HfO2 (Pca2_1): effective electron mass controlled by shear strain between [100] and [010]

At which shear strain between [100] and [010] does HfO2 (Pca2_1) attain an effective electron mass of 1.740 mₑ, to within 0.006 mₑ? This was determined from PBEsol calculations performed with VASP. Calculations are available only at the following settings: 0, +1.5, +3 and +4.5 %.

The first run, at 0 %, gives 1.850 mₑ. Since the initial calculation was performed at the extreme setting and already exceeded the target, the search could continue in one direction only. The setting +1.5 % was examined next and yielded 1.838 mₑ. The previous change moved the value toward the target without reaching it. Proceeding further, to +3 %, yields 1.797 mₑ. The straight line through the last two points meets the target at roughly +5.1 %. We therefore ran +4.5 %, the nearest available setting, and obtained 1.737 mₑ. This lies within the tolerance of the target value, and the search therefore stops here.

For reference, all calculations are collected below in the sequence in which they were carried out.

```
strain (%)  electron mass (mₑ)
0                        1.850
1.5                      1.838
3                        1.797
4.5                      1.737
```